There are 10 candidates, all films that contain germanium. The goal is a work function of 4.427 eV, with a tolerance of 0.050 eV. Calculations use PBEsol in the unnamed code, one crystal at a time. Earlier calculations supply the mean nearest-neighbour distance for each candidate. The table below gives them.

| candidate | crystal structure | film | mean nearest-neighbour distance (Å) |
|---|---|---|---|
| TiNi8Si2Ge(010) | – | 10 Å, Ti at the surface | 2.30 |
| CoCuGe2(100) | Pmn2_1 | 7.0 Å | 2.32 |
| Pd2Ge(10-10) | P-62m | 5.8 Å | 2.49 |
| Ti2VSi2Ge(001) | – | 9 Å, V at the surface | 2.50 |
| BaSrRh4Ge4(010) | C2/m | 6.3 Å | 2.57 |
| Hf5Si2Ge3Te5(100) | – | 10 Å, Si at the surface | 2.78 |
| GeC3N4(010) | – | 11 Å, Ge at the surface | 1.49 |
| ZrTiSi2Ge2(100) | C2 | 6.6 Å | 2.60 |
| Sr5Zn2Al3Ge5(11-20) | – | 11 Å, Zn at the surface | 2.70 |
| TiMnRhGe(110) | F-43m | 6.3 Å | 2.50 |

Earlier results cover films that contain germanium. In these, the work function is mostly smaller where the mean nearest-neighbour distance is larger. The search uses this as a guide.

1. ZrTiSi2Ge2(100) is calculated first. It gives 4.139 eV.
2. The value lies below the target. A candidate with a smaller mean nearest-neighbour distance is needed. Pd2Ge(10-10), at 2.49 Å, gives 4.766 eV.
3. A straight line through the last two results puts the target at a mean nearest-neighbour distance of about 2.55 Å. Of the remaining candidates, BaSrRh4Ge4(010) comes nearest, at 2.57 Å. It gives 3.671 eV.
4. The result falls short of the target. So the search moves to a smaller mean nearest-neighbour distance, picking Ti2VSi2Ge(001) (2.50 Å). The result is 4.430 eV.

This is the crystal sought. The search ends after four runs.